The pressure needed for a given minimum direct gap of Al2Ga2SbAs3 (Fmm2)

Here I looked for the pressure that gives Al2Ga2SbAs3 (Fmm2) a minimum direct gap of 0.69 eV, allowing a deviation of 0.01 eV. All runs used PBEsol in GPAW. Keep in mind that we can only run the calculations at 0, 1, 2, 3 and 4 GPa, so the answer has to be one of those settings.

At 2 GPa, the starting point, the result is 0.78 eV. The value is too high, but a single run cannot show which way the setting should change. A second run at 3 GPa gives 0.82 eV.

A linear estimate from the last two runs suggests −0.3 GPa. I ran the nearest available setting, 0 GPa, and got 0.68 eV. That is within the tolerance, so the search stops here.